The task is to find, among 9 crystals of space group Cm that contain carbon, a crystal whose formation energy is -0.58 eV/atom within 0.04 eV/atom. Calculations with PBEsol in VASP 6.6.1 treat one candidate after another. Earlier calculations give the volume per atom of each candidate:

| candidate | volume per atom (Å³) |
|---|---|
| ZrTa3WC5 | 11.104 |
| Si3Ge2SnC2 | 15.901 |
| SiGe5C4 | 13.168 |
| Si8Ge3C5 | 13.576 |
| Si5Sn2C3 | 15.961 |
| W3Mo2C5 | 10.264 |
| ZrSi3Ge2C2 | 14.677 |
| GeSnPb5C5 | 19.785 |
| TaW3C2N2 | 10.331 |

For crystals of space group Cm that contain carbon, previous calculations show a trend: the volume per atom and the formation energy mostly rise together. A larger volume per atom therefore suggests a higher formation energy. First comes Si8Ge3C5, whose formation energy is 0.20 eV/atom. The result is above the target. We turn to TaW3C2N2, whose volume per atom is smaller at 10.331 Å³, and obtain -0.59 eV/atom. This result lies within the tolerance, which identifies the crystal being searched for.